We searched for the share of Cs replaced by Rb that gave Cs4WSeO6 (P3) a density of 5.01 g/cm³, within 0.01 g/cm³. The calculations used LDA in VASP. The available settings were 0, 25, 50, 75 and 100 %. No others could be used.

A first run at 0 % came out at 5.03 g/cm³. The first run sat at the edge of the available settings, and its value came out too high. That left one side to search. 50 % came next and gave 4.89 g/cm³. The target lay between the results at 0 % and 50 %. So we tried 25 %, between them. It gave 5.01 g/cm³. That fell within the tolerance. No further run was needed.